Finding the strain along [010] under uniaxial stress that gives TaW2Mo (P2/m) a target uniaxial stress

Using PBE in CP2K, the strain along [010] under uniaxial stress was adjusted from run to run to bring the uniaxial stress of TaW2Mo (P2/m) to -3.08 GPa, within 0.60 GPa. The available settings are limited to -2, -1, +1 and +2 %.

The first run, at +1 %, gives 2.96 GPa.

The value so far is too high. Since more stretching needs more tensile stress, the next run used -1 %, which gave -3.04 GPa. At -1 %, with -3.04 GPa, the target of -3.08 GPa is met. The search took two runs.